Task: set the strain along [111] under uniaxial stress so that the mean nearest-neighbour distance of ScN (rock salt) is 2.2127 Å, within 0.0009 Å. Method: LDA. Program: CP2K. The choice of setting is limited to -2, -1, 0, +1 and +2 %.

The first run, at +1 %, gives 2.2202 Å. Result so far: too high. From physics, stretching a crystal usually moves its atoms apart. The search therefore continues with -1 %, which gives 2.2110 Å. Since the target lies between the results at -1 % and +1 %, the next run is at 0 %. It gives 2.2155 Å. Between -1 % and 0 % there is no further setting. The target 2.2127 Å lies between their results. Neither is within the tolerance. We report -1 % as the closest, with 2.2110 Å. A straight line through the two results gives about -0.6 %.